Target volume per atom among crystals of four elements

The search covers 10 crystals of four elements. Volume per atom is calculated successively with PET-OMat-S in UPET 0.3.1 until a value within 0.100 Å³ of 15.595 Å³ is found.

Known values of mean atomic mass for all candidates:

```
candidate            mean atomic mass (u)
Li4GaAu2As (R3m)                     70.8
TiCuAgW (P4mm)                      100.8
La2VZnO6 (P4/mmm)                    49.0
Al5Ga5C6N2 (P3m1)                    32.4
Nb4Zn3Al6Si3 (Pmm2)                  50.9
TaNbGa2N4 (P-6m2)                    58.7
Zn2CdHgS4 (P3m1)                     71.5
La2AlFeO6 (C2/m)                     45.7
RbKMg2F6 (P4/mmm)                    28.7
CoPdRu2Si8 (P2/m)                    49.3
```

Among crystals of four elements, a higher mean atomic mass has mostly gone with a larger volume per atom in earlier results, and the search uses this.

First calculated: Nb4Zn3Al6Si3, with a volume per atom of 15.454 Å³. This is too low, so a crystal with a higher mean atomic mass is next: TaNbGa2N4, with 58.7 u. It gives 10.338 Å³. The result for TaNbGa2N4 moved away from the target, contrary to the rule of thumb. Mean atomic mass is therefore not the only factor. Since the value is below the target, TiCuAgW is chosen for its higher mean atomic mass (100.8 u). Result: 15.561 Å³. This crystal fits the search, which ends after three runs.